## The density across crystals of space group C2/m: finding a match

Our goal is a crystal with a density of 13.657 g/cm³, within 0.300 g/cm³, among 11 crystals of space group C2/m. With PBEsol in GPAW, we calculate one candidate at a time until we find one. To guide the choice, the table below lists the mean atomic mass of each candidate, which is already known.

```
candidate    mean atomic mass (u)
HfW5N6                       98.5
WAs2                        111.2
Ta2Nb3WC6                    74.7
SiGeSn                       73.1
ReMo4                       114.0
Ti2Ta2Nb2C3                  75.5
Na6CdSn2                     54.2
HfNb2MoC4                    63.5
Se                           79.0
TiSn3Te4S4                   86.9
Ta5NbC6                      89.1
```

Since earlier results for crystals of space group C2/m show that those with a higher mean atomic mass mostly have a higher density, we let the mean atomic mass guide our choice. We begin the search with Ti2Ta2Nb2C3, obtaining a density of 9.352 g/cm³. Since we are below the target, the next candidate should have a higher mean atomic mass. We choose HfW5N6, whose mean atomic mass is 98.5 u, and get 15.336 g/cm³. From the last two results, a linear estimate gives a mean atomic mass of roughly 92.0 u. Among the candidates left, Ta5NbC6 is nearest with 89.1 u. The result is 13.499 g/cm³. The search among the crystals is complete, since this one meets the target of 13.657 g/cm³.